Mean nearest-neighbour distance of crystals that contain boron: selection of a candidate

The aim is to find which of 9 crystals that contain boron has a mean nearest-neighbour distance of 2.1515 Å, within 0.0300 Å. The mean nearest-neighbour distance is calculated for one candidate at a time with PBE in CP2K 2026.2. The following table gives the known mean atomic mass of every candidate.

| candidate | mean atomic mass (u) |
|---|---|
| FeCoB (Fmmm) | 42 |
| ZrHfB2 (P4/mmm) | 73 |
| HfB2 (P6/mmm) | 67 |
| AuBS2 (P3m1) | 68 |
| ZrNbB4 (Pmmm) | 38 |
| MgTiB2O6 (R-3) | 19 |
| LaRh3B (Pm-3m) | 92 |
| TaW3Mo2B2P2 (Pm) | 101 |
| AlB2N3 (Cm) | 15 |

For crystals that contain boron, earlier results indicate that the mean nearest-neighbour distance is mostly larger when the mean atomic mass is higher. This rule guided the next choice.

The first calculation is for ZrHfB2 and gives 2.4326 Å.

The value is above the target, and FeCoB, with a lower mean atomic mass of 42 u, is tried next. It gives 2.1395 Å.

This crystal is therefore the one that was looked for.